## Finding a target elastic constant C11 within crystals of four elements

One candidate at a time, SevenNet-l3i5 calculations in SevenNet 0.13.0 give the elastic constant C11 of 11 crystals of four elements until one reaches 58.69 GPa, within 10.00 GPa.

Candidates and their formation energy, from earlier calculations:

| candidate | structure | formation energy (eV/atom) |
|---|---|---|
| Na2TaNbO6 | Fm-3m | −2.51 |
| Al2GaInSb4 | R3m | −0.14 |
| ScGaCuO4 | R3m | −2.01 |
| TaNb2Ru2W | P4mm | −0.17 |
| Mn3CoNiPt | P4mm | −0.19 |
| Ti3Co3SiGe2 | P-6 | −0.70 |
| Ta2VWP4 | P3m1 | −0.82 |
| YScAl2O6 | P-3m1 | −3.22 |
| TlBiSeS | P4/mmm | −0.24 |
| CaZrPd2Sn2 | R3m | −0.77 |
| Nb5MoC3N3 | P3m1 | −0.62 |

For crystals of four elements, a higher formation energy has mostly come with a lower elastic constant C11 in earlier results, and the choice uses this.

First up: Ti3Co3SiGe2. Result: 211.92 GPa. Too high. A crystal with a higher formation energy comes next: Al2GaInSb4, at −0.14 eV/atom. It gives 62.26 GPa. With this result, the crystal sought is identified.